Which strain along [0001] under uniaxial stress gives Bi2Te3 (R-3m) the wanted band gap

This search finds the strain along [0001] under uniaxial stress that gives Bi2Te3 (R-3m) a band gap of 0.33 eV, within 0.01 eV. Each run is an rVV10 calculation in the unnamed code. Only the settings 0, +0.8, +1.6 and +2.4 % can be computed.

The search starts at 0 %, which gives 0.23 eV.
An extreme setting was tried first and returned a value below the target. The search continues on the one side left, with +1.6 %, which gives 0.30 eV.
The linear estimate from the last two runs is about +2.29 %. The closest setting available is +2.4 %, which gives 0.34 eV.
This is within the tolerance, so the search ends.